Minimum direct gap across sheets that contain bismuth: looking for a match to the target

Among 10 sheets that contain bismuth, the task is to find one with a minimum direct gap of 0.716 eV, within 0.040 eV. Candidates were run with r2SCAN+D3(BJ) in the unnamed plane-wave code, one by one. The table lists the mean nearest-neighbour distance of the candidates, as obtained in earlier calculations.

```
candidate,form,mean nearest-neighbour distance (Å)
SiBiTe3,single layer,2.6051
Bi5SbTe9,2 layers,3.0702
Bi2TeSe2,2 layers,2.9390
Bi2Sb2Te5Se,2 layers,3.0248
ScBiTe3,single layer,2.9611
Bi3SbTe6,3 layers,3.0555
Bi2Sb4Te9,single layer,3.0332
Bi2S2O,2 layers,2.4929
BiSb5Te9,single layer,3.0233
BiSe2,single layer,2.5780
```

For sheets that contain bismuth, previous calculations suggest a simple rule: where the mean nearest-neighbour distance is larger, the minimum direct gap is mostly smaller. The next candidate is picked accordingly. The first candidate is Bi2S2O, whose minimum direct gap comes out at 0.924 eV. Since the value is too high, the next candidate should have a larger mean nearest-neighbour distance. That is BiSe2, at 2.5780 Å, and it yields 1.671 eV. Contrary to the rule of thumb, BiSe2 took the value further from the target. The mean nearest-neighbour distance is evidently not the only factor, so the search carries on. Since the value is too high, the next candidate should have a larger mean nearest-neighbour distance. That is Bi3SbTe6, at 3.0555 Å, and it yields 0.693 eV. The search is finished: this is the crystal that was sought, found after three runs.